### Screening crystals of three elements by Young's modulus

Calculations with GFN1-xTB in tblite are run on 12 crystals of three elements, one after the other, until one has a Young's modulus of 231.20 GPa within 7.00 GPa. The volume per atom of each candidate is known from earlier calculations:

```
candidate         volume per atom (Å³)
Al5InP6 (C222)                  22.294
Si3Ge5Sn2 (C2)                  24.703
GeSnC14 (Amm2)                   7.169
GaAlAs2 (P3m1)                  22.805
Al8As3P5 (Pm)                   21.420
Al2AsP (P3m1)                   21.448
Ag3BrCl2 (Immm)                 22.852
SiGe2Sn3 (Cm)                   27.867
Ga2In3P5 (I-4m2)                24.505
Si3Ge2Sn (Imm2)                 24.229
In4AsP3 (Pm)                    26.944
AlIn4P5 (I-4m2)                 25.379
```

Earlier results for crystals of three elements show that those with a larger volume per atom mostly have a lower Young's modulus. This guides the choice.

The search begins with In4AsP3. The calculated Young's modulus is 60.14 GPa.

The result falls short of the target. We move to Al8As3P5, with a smaller volume per atom of 21.420 Å³, and get 88.21 GPa.

The value is below the target, so we pick a smaller volume per atom. GeSnC14 has 7.169 Å³ and gives 611.62 GPa.

The search ends without a match. Based on the results so far and the search rule, the wanted crystal should have a volume per atom between 7.169 Å³ and 21.420 Å³. No untried candidate falls in that range. The closest result was for Al8As3P5, at 88.21 GPa.